The goal is a Debye temperature of 235.6 K, to within 10.0 K, among 11 crystals of space group Pmm2. Candidates are calculated one after another with SevenNet-l3i5 in SevenNet 0.13.0.

The volume per atom of each candidate is known from earlier calculations:

\begin{tabular}{lr}
\hline
candidate & volume per atom (Å³) \\
\hline
BaCaHf2O6 & 14.424 \\
In3SbAsP & 30.657 \\
Al2In2Sb3P & 30.409 \\
Al3InSb2As2 & 28.526 \\
ScInN2 & 12.347 \\
MnFe2Ni5Pd4 & 12.665 \\
TaWMo2As2P2 & 15.844 \\
BaSn2PbO6 & 14.521 \\
Al2Ni2Cu3Ag & 12.829 \\
Ni3CuAg2Sn2 & 15.156 \\
BaSrZr2O6 & 15.136 \\
\hline
\end{tabular}

Earlier results for crystals of space group Pmm2 show that those with a larger volume per atom mostly have a lower Debye temperature. This guides the choice of candidates.

Starting with BaSrZr2O6, the Debye temperature comes out at 489.4 K. The value exceeds the target, so the next candidate has a larger volume per atom. Al2In2Sb3P, at 30.409 Å³, gives 221.3 K. Too low, so next comes a crystal with a smaller volume per atom: Al3InSb2As2, at 28.526 Å³. It gives 237.5 K. The target is met by Al3InSb2As2, at 237.5 K, found after three runs.